The search concerns which of 14 crystals of space group Cmmm has a Young's modulus of 87.2 GPa to within 6.0 GPa. Candidates are evaluated one by one using SevenNet-0 in SevenNet. For each candidate, the volume per atom obtained in earlier calculations is summarised in the table below.

```
candidate   volume per atom (Å³)
Co3PdSi8                    13.7
SiSn2CO8                    11.6
LuNbO4                      13.1
MgNb2O6                     11.9
TiIr3O8                     11.0
Sr3TiRu2O9                  12.5
Nb2VW3                      16.4
CrWSi4                      12.8
SiGeO4                       8.9
Nb2IrRuO8                   11.6
TiMo                        16.1
Ge3SnSe4                    24.2
ZrGeO4                      11.5
MgTa2O6                     11.8
```

The choice of candidates is guided by earlier results for crystals of space group Cmmm, in which those with a larger volume per atom mostly show a lower Young's modulus. For MgNb2O6, chosen as the starting candidate, the Young's modulus is found to be 185.4 GPa. The value exceeds the target, so a candidate with a larger volume per atom is chosen. For TiMo (16.1 Å³), 99.8 GPa is obtained. The target is estimated at a volume per atom of about 16.7 Å³ by a straight line through the last two points, and Nb2VW3, with 16.4 Å³, is the closest remaining choice. It gives 115.5 GPa. The result for Nb2VW3 moves away from the target, contrary to the rule of thumb, indicating that volume per atom alone does not determine the outcome. The search is continued. As the result is too high, Ge3SnSe4 is calculated next, its volume per atom of 24.2 Å³ being larger. It yields 87.3 GPa. This crystal is therefore the one sought, and the search was ended after four runs.